**Search over biaxial strain in the (100) plane for a chosen in-plane stress of Hg4PbS5 (Imm2)**

Search over biaxial strain in the (100) plane for Hg4PbS5 (Imm2): the in-plane stress should come to −1.32 GPa within 0.10 GPa. Calculations: PBE, VASP. Calculations can be done at -2, -1, +1 and +2 % only.

Initial setting +2 % gives 1.29 GPa. Current value: too high. It is known that more stretching needs more tensile stress. This points to +1 % as the next setting, and it gives 0.65 GPa. The last two points put the target near −2.1 % on a straight line. Run at −2 %, the nearest available, gives −1.31 GPa. This is within the tolerance, so the search ends.